Here the question is which of 14 crystals that contain molybdenum gives a mean nearest-neighbour distance of 2.5008 Å. A deviation of 0.0200 Å is allowed. The mean nearest-neighbour distance is calculated candidate by candidate, using rev-vdW-DF2 in CP2K. The table below shows the known mean atomic mass of each candidate.

```
candidate	mean atomic mass (u)
MoSeS (P-6m2)	69.0
TaMoTe3S (P3m1)	115.3
Mo4Te5S3 (P3m1)	93.2
Ta3Mo (Fm-3m)	159.7
WMoSe3S (P2_1/m)	91.5
Nb2Mo3 (C2/m)	94.7
NbMoSe2S2 (R3m)	68.5
WMoSe2S2 (Pm)	83.6
WMoO6 (Pmc2_1)	47.0
WMoSe4 (Pm)	99.3
WMoSe2S2 (R3m)	83.6
TiMoTe2S2 (P3m1)	77.2
Mo3SnTe6Se2 (Cm)	110.8
Ta2NbWMo2C3N3 (Cm)	75.7
```

Earlier results cover crystals that contain molybdenum. In them, the mean nearest-neighbour distance is mostly larger where the mean atomic mass is higher. This helps decide which candidate to try.

The search begins with Nb2Mo3. The mean nearest-neighbour distance is 2.7577 Å. The result is above the target. A crystal with a lower mean atomic mass is needed. NbMoSe2S2 has a mean atomic mass of 68.5 u, and it gives 2.4964 Å. That is close enough to 2.5008 Å. So this crystal is the answer. It took two runs.